Which of the 9 crystals of space group I-4m2 has a minimum optical phonon frequency of 43.2 cm⁻¹, within 4.0 cm⁻¹? To answer this, candidates were calculated one after another with PET-OMat-S in UPET.

Earlier calculations provide the bulk modulus of each candidate. These are collected in the following table.

```
candidate	bulk modulus (GPa)
In2BSb2As	54
Si4Ge2SnC3	114
AlGa2In2N5	149
NiPtSi	183
CoNiPt2	186
Mg5Se3S2	49
TaMnC	100
MgCd4O5	95
CdHg4S5	49
```

Earlier data for crystals of space group I-4m2 suggest that the bulk modulus and the minimum optical phonon frequency vary together: where the bulk modulus is higher, the minimum optical phonon frequency is mostly higher as well. The choice of candidates followed this pattern.

The initial candidate was Si4Ge2SnC3, whose minimum optical phonon frequency came out at 90.0 cm⁻¹. With the result above the target, the search moved to In2BSb2As, whose bulk modulus is lower at 54 GPa, and obtained 43.0 cm⁻¹. As the value lies within the tolerance, this is the crystal sought, found after two runs.